Target: elastic constant C44 of 17 GPa, within 1 GPa, among 17 crystals that contain chlorine. Method MACE-MPA-0, program MACE 0.3.16, one candidate per run.

From earlier calculations, the mean nearest-neighbour distance is available for every candidate. These values are tabulated below.

```
candidate,mean nearest-neighbour distance (Å)
CuCl (wurtzite),2.34
CsSrI2Cl (P4/mmm),3.30
CoCl2 (I-42d),2.25
CsRbAgAsCl6 (F-43m),2.79
KPbCl3 (cubic perovskite),3.09
Ag2ICl (R-3m),2.91
CsCaI2Cl (P4/mmm),3.17
MgZr2As3Cl (P4/mmm),2.67
K3ICl2 (P-6m2),3.29
MgZr2P3Cl (P4/mmm),2.59
CsKSnCl6 (F-43m),2.75
Cs2WCl6 (Fm-3m),2.71
Li6CuCl8 (Fm-3m),2.52
LiGaNiCl6 (P-31c),2.42
Li6HgCl8 (Fm-3m),2.63
KSr2AsCl2 (P-6m2),3.13
Li6FeCl8 (Fm-3m),2.54
```

Among crystals that contain chlorine, earlier results indicate that a larger mean nearest-neighbour distance mostly goes with a lower elastic constant C44. The choice of candidates was guided by this.

CsRbAgAsCl6 is calculated first: 8 GPa. Below target, hence a candidate with a smaller mean nearest-neighbour distance: LiGaNiCl6 (mean nearest-neighbour distance 2.42 Å) gives 22 GPa. The target corresponds, by a straight line through the two latest results, to a mean nearest-neighbour distance of about 2.55 Å. Li6FeCl8 is closest at 2.54 Å. It gives 21 GPa. This is too high, so a crystal with a larger mean nearest-neighbour distance is taken next: Cs2WCl6, with 2.71 Å. It gives 4 GPa. From a straight line through the latest two points, a mean nearest-neighbour distance of about 2.58 Å is expected. MgZr2P3Cl (2.59 Å) is calculated next: 35 GPa. A straight line through the last two results puts the target at a mean nearest-neighbour distance of about 2.66 Å. Of those left, MgZr2As3Cl comes nearest (2.67 Å) and gives 17 GPa. MgZr2As3Cl gives 17 GPa, which is accepted.